Here the search runs over crystals, not settings: 14 crystals of space group Pm, each calculated in turn with MACE-MPA-0 in MACE, until one has a longitudinal speed of sound of 2.90 km/s within 0.09 km/s.

From earlier calculations we already know the mean nearest-neighbour distance for each candidate:

\begin{tabular}{lr}
\hline
candidate & mean nearest-neighbour distance (Å) \\
\hline
Al2Ga2Sb3As & 2.59 \\
TaNbMo2As8 & 2.59 \\
NaLiMn2S4 & 2.29 \\
Si14GeC & 2.27 \\
Zn3Ag3Sn2 & 2.78 \\
In3BiAsP & 2.68 \\
TiRuWN3 & 2.04 \\
Co2NiRuGe4 & 2.39 \\
Fe2Ni5Pd4Pt & 2.57 \\
Mg2ZnCdS2O2 & 2.13 \\
Zn4TeSe2S & 2.45 \\
Fe6Ni2AsP3 & 2.23 \\
Co3Pd3Si2Ge & 2.33 \\
AlIn5SbAs5 & 2.62 \\
\hline
\end{tabular}

Among crystals of space group Pm, a larger mean nearest-neighbour distance mostly goes with a lower longitudinal speed of sound, according to earlier results. This helps us choose. First comes Al2Ga2Sb3As: 4.37 km/s. This lies above the target. A crystal with a larger mean nearest-neighbour distance comes next, namely Zn3Ag3Sn2 (2.78 Å), and the result is 2.87 km/s. So this is the crystal we wanted, found after two runs.